Locating a crystal of a given effective hole mass among crystals that contain lutetium

The target is an effective hole mass of 0.436 mₑ, within 0.080 mₑ, among 12 crystals that contain lutetium. We evaluate the candidates singly with PBE in VASP. Earlier calculations give the band gap of each candidate, as the table lists.

```
candidate   structure  band gap (eV)
LuScO3           P2/m           3.69
LuYAl2O6       P4/mmm           2.96
LaLu2YO6        P-3m1           3.17
LuTlSeS           R3m           1.15
Lu4HfSe4O4       C2/m           0.92
Lu2BeP2S        P-6m2           0.91
Na2LaLuO4       I-4m2           3.49
LuGaAg2O4         P-1           1.15
LuTaO4          I-4m2           2.63
La2LuScO6        P3m1           3.50
LuAlS3           C2/m           1.83
Lu2HgS4        spinel           0.37
```

Earlier work on crystals that contain lutetium shows the effective hole mass mostly rising together with the band gap, so candidates with a larger band gap are expected to have a larger effective hole mass.

Our first calculation, on LuYAl2O6, returns 0.753 mₑ.

Since the value lies above the target, we choose a smaller band gap and calculate LuTaO4 (2.63 eV), which gives 2.946 mₑ.

The rule of thumb fails for LuTaO4, whose result moves away from the target, showing that the band gap does not settle everything. The search proceeds. Since the value lies above the target, we choose a smaller band gap and calculate Lu2HgS4 (0.37 eV), which gives 0.245 mₑ.

A linear estimate from the last two results suggests a band gap of about 0.53 eV. Among those left, Lu2BeP2S is closest with 0.91 eV. Its result is 0.398 mₑ.

Lu2BeP2S yields 0.398 mₑ and so meets the target. The search takes four runs.